The aim is to establish, by LDA calculations in GPAW 26.7.0, the pressure at which the mean nearest-neighbour distance of TaSi (P6_3/mmc) equals 2.454 Å to within 0.001 Å. Only the settings 0, 1.5, 3 and 4.5 GPa are available for calculation.

A first calculation at 0 GPa yields 2.460 Å. Because pressure usually brings the atoms closer together, a value that is too high points towards 1.5 GPa. That setting is run next and yields 2.453 Å. The value falls within tolerance, which concludes the search after two runs. An interpolation between the results places an exact 2.454 Å at about 1.29 GPa.